### GaAlAs2 (Cm): finding the share of As replaced by P that gives the wanted lattice parameter a

The task: find the share of As replaced by P at which GaAlAs2 (Cm) has a lattice parameter a of 17.2333 Å, within 0.0050 Å. We use GFN1-xTB in tblite 0.8.0 for each run. Pick from 0, 16.7, 66.7 and 83.3 %. Those are the only settings we can run.

Our first setting is 66.7 %. It gives 17.2436 Å.

That is too high. One run does not tell us which way to go, so we try a second setting, 83.3 %. It gives 17.2319 Å.

This is close enough to the target of 17.2333 Å, and we stop after two runs.

If we interpolate between the runs, the value hits exactly 17.2333 Å at about 81.3 %.